This section searches 8 crystals that contain aluminium for a maximum zone-centre phonon frequency without LO shift of 469.24 cm⁻¹, with a tolerance of 20.00 cm⁻¹. We compute the maximum zone-centre phonon frequency without LO shift of one candidate after another with r2SCAN in the unnamed code.

Previous calculations provide the mean nearest-neighbour distance of all candidates, and the following table summarizes them.

```
candidate            mean nearest-neighbour distance (Å)
Al2S3 (R-3)                                       2.3828
SrAl2 (cubic Laves)                               3.0901
AlGaTeO6 (P-42_1m)                                1.9117
AlRh (WC type)                                    2.5414
AlIn4N5 (R3m)                                     2.0738
AlGa2In3N6 (P31m)                                 1.9675
ScAl2InN4 (P4/mmm)                                2.1465
AlCu2Mo (P4/mmm)                                  2.5478
```

The choice of the next candidate follows a trend seen in earlier results for crystals that contain aluminium: a larger mean nearest-neighbour distance mostly comes with a lower maximum zone-centre phonon frequency without LO shift.

The first candidate is ScAl2InN4, and its maximum zone-centre phonon frequency without LO shift comes out as 773.84 cm⁻¹.

The value lies above the target. We therefore choose AlCu2Mo, with a larger mean nearest-neighbour distance of 2.5478 Å, and obtain 312.81 cm⁻¹.

The last two results, joined by a straight line, point to a mean nearest-neighbour distance of about 2.4116 Å. Of the candidates left, Al2S3 (2.3828 Å) comes closest, and its calculation returns 455.98 cm⁻¹.

The crystal therefore satisfies the condition, and the search stops here.